# Finding the pressure that gives Sn (hcp) a chosen maximum zone-centre phonon frequency without LO shift

We seek the pressure at which Sn (hcp) has a maximum zone-centre phonon frequency without LO shift of 68 cm⁻¹, to within 2 cm⁻¹, and we use SevenNet-0 in SevenNet to find it. The setting must come from the list 0, 1.5, 3 and 4.5 GPa, as these are the only values at which a run is possible.

At 0 GPa, the starting point, the calculation yields 49 cm⁻¹. With the first run at the outermost setting and its value too low, all remaining settings lie on a single side. The calculation therefore continues with 3 GPa, which yields 78 cm⁻¹. The last two runs, joined by a straight line, point to roughly 2.0 GPa. We choose 1.5 GPa, the nearest available setting, and find 67 cm⁻¹. The value falls within the tolerance, which concludes the search.